## Which biaxial strain in the (0001) plane brings TaN (P-62m) to the wanted density

At which biaxial strain in the (0001) plane does TaN (P-62m) reach a density of 14.13 g/cm³, within 0.07 g/cm³? I worked this out with AM05 calculations in SIESTA. Runs are possible at -3, -1.5, 0, +1.5 and +3 % and at no setting in between.

The run at −1.5 % came first, with 14.80 g/cm³.

With the current value too high, and given that stretching a crystal usually lowers its density, the sensible next step was +1.5 %. It produced 14.14 g/cm³.

That was close enough, so the search ended after two runs.